The goal is a volume per atom of 13.033 Å³ for BaTiO3 (Amm2), give or take 0.030 Å³. The question is what biaxial strain in the (001) plane gets there. We use LDA calculations in VASP 6.6.1 to find out. Runs were possible at a fixed set of settings only. These were 0, +1, +2 and +3 %.

The search begins at +2 %, with a result of 12.821 Å³.

It is known that stretching a crystal usually gives it more volume. With the value too low, the search turns to +3 %. The result there is 13.020 Å³.

The target is reached at +3 %, where the result is 13.020 Å³.